We want the biaxial strain in the (001) plane at which the volume per atom of Ca2ZnO3 (Immm) reaches 12.379 Å³, within 0.030 Å³, and we find it with rigid-ion Morse calculations in LAMMPS. Here the calculations cover 0, +1.2, +2.4 and +3.6 % and no other settings.

We start at 0 % and get 12.180 Å³. Right now we are too low. Here the physics helps: stretching a crystal usually gives it more volume. That points us to +1.2 %, which gives 12.382 Å³. This one lands close enough to 12.379 Å³, inside the tolerance, and the search ends. An interpolation between the runs gives about +1.18 % for exactly 12.379 Å³.